## Selecting among crystals with the wurtzite structure by band gap

Calculations with LDA in Quantum ESPRESSO are used to find, among 12 crystals with the wurtzite structure, one whose band gap is 4.524 eV within 0.200 eV. Candidates are taken one at a time. All crystal structures were relaxed beforehand with PBE. Known values of mean atomic mass for the candidates are as follows.

| candidate | mean atomic mass (u) |
|---|---|
| BN | 12.41 |
| LiCl | 21.20 |
| CuCl | 49.50 |
| SiC | 20.05 |
| LiI | 66.92 |
| CdTe | 120.00 |
| CuBr | 71.72 |
| PtSi | 111.58 |
| WAs | 129.38 |
| WN | 98.92 |
| BAs | 42.87 |
| SnC | 65.36 |

Previous work on crystals with the wurtzite structure shows that a higher mean atomic mass usually goes with a smaller band gap. Within crystals with the wurtzite structure, this serves as a guide when choosing which candidate to calculate. The first candidate is CdTe, with a band gap of 0.351 eV. The value is too low. A crystal with a lower mean atomic mass is taken next, BAs (42.87 u), and gives 1.084 eV. This is too low, so the next candidate has a lower mean atomic mass: BN, with 12.41 u. It gives 4.979 eV. The last two results, taken on a straight line, point to a mean atomic mass of about 15.97 u. Of those still untried, SiC (20.05 u) lies closest, and it gives 2.190 eV. The search ends here without a result. By the rule applied and the data gathered, the mean atomic mass of the wanted crystal ought to lie between 12.41 u and 20.05 u. No remaining candidate has a value in this window. The closest approach was 4.979 eV, for BN.